## Finding the biaxial strain in the (001) plane that gives ZrO2 (Pca2_1) a chosen mean nearest-neighbour distance

We want the mean nearest-neighbour distance of ZrO2 (Pca2_1) at 2.0647 Å, within 0.0006 Å. Calculations with r2SCAN in the unnamed plane-wave code tell us which biaxial strain in the (001) plane achieves this. Runs are available at -1, -0.5, 0, +0.5 and +1 % and at no other setting, so the answer must be one of these.

Our first setting is 0 %. It gives 2.0683 Å. So far the result is too high. We know that stretching a crystal usually moves its atoms apart. This points us to −1 %, and the run there gives 2.0612 Å. A linear estimate from the last two runs points to about −0.51 %. We run at −0.5 %, the closest setting we have, and get 2.0649 Å. This result meets the target within the tolerance, and the search ends.